**Share of Y replaced by Hf required for a given density of states near the Fermi level of YB2 (P6/mmm)**

The aim is to find the share of Y replaced by Hf at which YB2 (P6/mmm) has a density of states near the Fermi level of 0.127 states/eV per atom, within 0.020 states/eV per atom. The density of states near the Fermi level is calculated with PBEsol in SIESTA. Only the settings 0, 33.3, 66.7 and 100 % are accessible to the calculations.

The search starts at 100 %, which gives 0.088 states/eV per atom.

Because the starting setting lies at the edge of the range and its result is too low, the remaining settings all lie on one side. Of these, 66.7 % is run next and yields 0.171 states/eV per atom. No available setting meets the target. The neighbouring settings 66.7 % and 100 % give results on either side of 0.127 states/eV per atom, both outside the tolerance. Closest is 100 %, with 0.088 states/eV per atom. Linear interpolation between the two places the target at about 84 %.